We search 10 crystals of two elements for one with an effective electron mass of 0.38 mₑ, give or take 0.01 mₑ, running PW91 in FLEUR MaX-R8.1 for one candidate at a time. We take structures that were relaxed beforehand with PBEsol, not with the method of these calculations. The table lists the band gap of every candidate, taken from earlier calculations.

```
candidate           band gap (eV)
AlP (zinc blende)           1.603
CdSe (zinc blende)          0.557
LiCl (rock salt)            6.545
CsBr (rock salt)            4.503
PbTe (rock salt)            0.708
SnC (P6_3mc)                0.876
Al2O3 (C2/m)                4.661
AlN (wurtzite)              4.211
NaCl (rock salt)            5.182
CuI (wurtzite)              1.313
```

Within crystals of two elements, earlier results show that a larger band gap mostly means a larger effective electron mass. The search relies on this rule for these crystals only.

First candidate: AlP. Its effective electron mass comes out at 0.33 mₑ. That is too low, so we move to a crystal with a larger band gap: AlN, at 4.211 eV. It gives 0.30 mₑ. AlN goes the wrong way despite its band gap. The band gap alone does not decide the outcome, and the search goes on. Since the value is too low, we try NaCl, which has a larger band gap (5.182 eV). Result: 0.40 mₑ. A straight line through the last two results puts the target at a band gap of about 4.988 eV. Of the candidates left, Al2O3 comes nearest (4.661 eV) and gives 0.38 mₑ. That matches 0.38 mₑ, and the search ends with this crystal after four runs.